# Tuning the volume per atom of MoAs (Pnma) by strain along [010] under uniaxial stress

This study addressed the strain along [010] under uniaxial stress required for a volume per atom of 16.367 Å³ in MoAs (Pnma), within 0.009 Å³. The volume per atom was calculated with r2SCAN using the unnamed plane-wave code. Only the settings -0.75, 0, +0.75 and +1.5 % were available for the calculations.

The first run, at −0.75 %, gave 16.203 Å³. It is known that stretching a crystal usually gives it more volume. As the current value was too low, +0.75 % was tried next and yielded 16.318 Å³.

A linear estimate from the last two runs placed the target near +1.39 %. The run at +1.5 %, the closest available setting, yielded 16.373 Å³. This value fell within the tolerance, so the search was concluded after three runs.